Determination of the share of Si replaced by As at which Si5Ge3 (Pm) attains a target lattice parameter a

Calculations with PBEsol in GPAW 26.7.0 were used to find the share of Si replaced by As that brings the lattice parameter a of Si5Ge3 (Pm) to 6.7984 Å within 0.0050 Å. The computed settings are restricted to 0, 5, 10 and 20 %.

The first run, at 5 %, gives 6.7696 Å.

Since the result falls short of the target and one run does not indicate the direction, a second calculation was made at 0 %. It yields 6.7643 Å.

Moving in the opposite direction, to 10 %, gives 6.7980 Å.

This is within the tolerance, and the search ends after three runs.